**Which thickness of a film with (10-10) faces gives the target density of states near the Fermi level for CuAuSb2 (P-3m1)**

Using VASP with PBE, I looked for the thickness of a film with (10-10) faces at which the density of states near the Fermi level of CuAuSb2 (P-3m1) came to 0.288 states/eV per atom, allowing a deviation of 0.004 states/eV per atom. I was limited to runs at 3.8, 7.5, 11.3 and 15.1 Å, so no intermediate settings were tried.

The first run, at 11.3 Å, gave 0.313 states/eV per atom.
Too high, and one point was not enough to know the direction. A second run at 3.8 Å gave 0.253 states/eV per atom.
The results at 3.8 Å and 11.3 Å bracketed the target, so I ran 7.5 Å next, between them, and got 0.291 states/eV per atom.
Since that was close enough to 0.288 states/eV per atom, no further runs were needed.